# Search among crystals with the Heusler structure for a given Fermi velocity

Task: find, among 9 crystals with the Heusler structure, a crystal whose Fermi velocity is 2.6 ×10⁵ m/s (tolerance 0.2 ×10⁵ m/s). Method: LDA, program: GPAW, one candidate per run. Before these calculations, the structures were relaxed with PBE. For each candidate, the mean atomic mass is already available:

```
candidate  mean atomic mass (u)
Mn2FeSn                      71
Ni2AgSn                      86
Zr2TiAl                      64
FePt2Ir                     160
Zr2MnAl                      66
Ni2PdSn                      86
Ni2CuSn                      75
Ni2AuSn                     108
FeCo2Si                      50
```

Within crystals with the Heusler structure, earlier results show that candidates with a higher mean atomic mass mostly have a higher Fermi velocity. The next candidate is chosen accordingly. First candidate: Ni2AuSn, with 6.3 ×10⁵ m/s. The value is above the target. The next candidate, Zr2TiAl, has a lower mean atomic mass of 64 u and yields 1.9 ×10⁵ m/s. Linear estimate: mean atomic mass about 71 u. Nearest remaining candidate: Mn2FeSn, 71 u. Result: 2.7 ×10⁵ m/s. This is the crystal that was looked for. The search took three runs.